The aim is to find the pressure at which the volume per atom of HfTa2NbN4 (Cmmm) equals 10.72 Å³ to within 0.01 Å³. I use PET-MAD-S 1.6 calculations carried out with UPET. Only the settings 0, 1.5, 3, 4.5 and 6 GPa could be computed, so the answer has to be chosen from among them.

The initial run at 0 GPa gives a value of 10.90 Å³.

At this point my result was too high. It is known that pressure lowers the volume per atom, so the next setting I chose was 3 GPa, and it yielded 10.78 Å³.

The last two runs, joined by a straight line, put the target at roughly 4.5 GPa. At 4.5 GPa, the nearest available setting, I find 10.72 Å³.

The result agrees with 10.72 Å³ within the tolerance, which concluded the search. In total I made three runs.